I search 10 crystals that contain indium for a mean nearest-neighbour distance of 2.99 Å, within 0.02 Å, calculating each candidate in turn with PET-OMAD-S in UPET.

The candidates and their known mean atomic mass are as follows.

```
candidate	structure	mean atomic mass (u)
AlGaIn5BP8	Pm	58
In2CuAsTe2	I-4m2	104
GaInSbP	Pmm2	84
In4Ag3	I4/mmm	112
Ga2In3SbN6	P3m1	57
Sc3InN	Pm-3m	53
In6Sb2AsP3	P3m1	92
ScGaInN3	Imm2	45
AlGaInAs3	P1	73
LiIn2BiSeS	Imm2	93
```

In earlier results for crystals that contain indium, the mean nearest-neighbour distance was mostly larger when the mean atomic mass was higher. This guides the search.

For In6Sb2AsP3, the first candidate, the mean nearest-neighbour distance comes out as 2.61 Å. The result is below the target. Next is In4Ag3, with a higher mean atomic mass of 112 u, which gives 2.98 Å. The result lies within the tolerance, so this crystal is the one sought.